Which of 10 crystals that contain zirconium has a density of 7.052 g/cm³, within 0.100 g/cm³? To answer this, we calculated the density of the candidates one at a time, with LDA in Quantum ESPRESSO 7.5. The table below gives the mean atomic mass of each candidate, which was known before the search began.

| candidate | mean atomic mass (u) |
|---|---|
| ZrCo6Si2Ge4 (P-6m2) | 61 |
| ZrTiN2 (R-3m) | 42 |
| ZrO2 (fluorite) | 41 |
| SrZrSO2 (P4/mmm) | 49 |
| NaLaZr2O6 (I-42m) | 44 |
| Zr4HfCN4 (R-3m) | 61 |
| Zr4C3N (Pm-3m) | 52 |
| ZrSi2 (Cmcm) | 49 |
| ZrHf3O8 (C2/m) | 63 |
| ZrAlB4 (Pmmm) | 27 |

For crystals that contain zirconium, previous results indicate that the density tends to be higher where the mean atomic mass is higher, and the choice of the next candidate followed this trend.

For Zr4HfCN4, the first candidate, the density turned out to be 8.688 g/cm³. This is too high, so we turned next to a crystal with a lower mean atomic mass, namely SrZrSO2, whose mean atomic mass is 49 u. It gave 4.739 g/cm³. Drawing a straight line through the two most recent results points to a mean atomic mass of roughly 56 u. Among the candidates left, Zr4C3N lies closest, at 52 u, and its calculation returned 7.017 g/cm³. That matches the target of 7.052 g/cm³, and the search was complete.